We want to know the biaxial strain in the (0001) plane at which Si4GeC5 (R3m) has a volume per atom of 11.09 Å³, to within 0.04 Å³. The runs below were done with PET-OMat-S in UPET. Keep in mind that runs exist for -1.5, 0, +1.5 and +3 % only.

The first run, at 0 %, gives 10.82 Å³. Given that the value is too low and that stretching a crystal usually gives it more volume, the appropriate next setting is +3 %. It yields 11.42 Å³.

A straight line through the two latest points meets the target at roughly +1.3 %, so the next run is at the nearest available setting, +1.5 %. It yields 11.11 Å³. With this result the target of 11.09 Å³ is met, and the search ends.

All runs mentioned above appear in the table below, listed in the order in which they were made.

```
strain (%)  volume per atom (Å³)
0                          10.82
3                          11.42
1.5                        11.11
```